Using PBEsol in the unnamed plane-wave code, we looked for the biaxial strain in the (0001) plane at which the maximum zone-centre phonon frequency without LO shift of NaNbO3 (R-3) equals 760.3 cm⁻¹ to within 2.0 cm⁻¹. Only the settings -2, -1, 0, +1 and +2 % are available for runs, so the search is limited to these.

At 0 %, the first calculation yields 778.2 cm⁻¹.
This is too high, and a single run does not tell us which way to go, so a second run is made at +2 %. It gives 760.4 cm⁻¹.
This lies within the tolerance of the target, so the search ends here, after two runs.